### Looking through crystals of space group Fmm2 that contain silicon for a given formation energy

We want a crystal with a formation energy of -0.434 eV/atom, give or take 0.007 eV/atom, from a set of 11 crystals of space group Fmm2 that contain silicon. Each candidate gets its own r2SCAN+SOC calculation in the unnamed code.

Here is the volume per atom of each candidate, from earlier calculations.

| candidate | volume per atom (Å³) |
|---|---|
| V3MoSi2 | 13.46 |
| Ti3MoSi2 | 15.04 |
| TiTa3Si2 | 15.82 |
| Ta3NbSi2 | 16.07 |
| Zr3MoSi2 | 17.83 |
| ZrTa3Si2 | 16.70 |
| HfTa3Si2 | 16.51 |
| Zr3WSi2 | 17.76 |
| Ta3WSi2 | 15.59 |
| ZrHfTa2Si2 | 17.21 |
| Ta3MoSi2 | 15.62 |

We can use a trend seen before in crystals of space group Fmm2 that contain silicon: a larger volume per atom mostly comes with a lower formation energy. It points to the next candidate.

The search opens with ZrTa3Si2, whose formation energy is -0.641 eV/atom. The result is too low. We move to V3MoSi2, whose volume per atom is smaller at 13.46 Å³, and get -0.438 eV/atom. Found it after two runs. The search ends.